Here is the question. At which strain along [001] under uniaxial stress does the volume per atom of SiGeO4 (P2_1/c) reach 8.648 Å³, within 0.004 Å³? We answer it with PBEsol calculations in VASP 6.6.1. Nothing between the listed points is computed. The available settings are 0, +0.75, +1.5 and +2.25 %.

We start at +1.5 %. The result is 8.675 Å³. Right now we are too high. From physics, stretching a crystal usually gives it more volume. So the next run should use +0.75 %. That run gives 8.646 Å³. This is close enough to 8.648 Å³. We are done, after two runs. Exactly 8.648 Å³ would lie near +0.802 %. That follows from interpolating between the runs.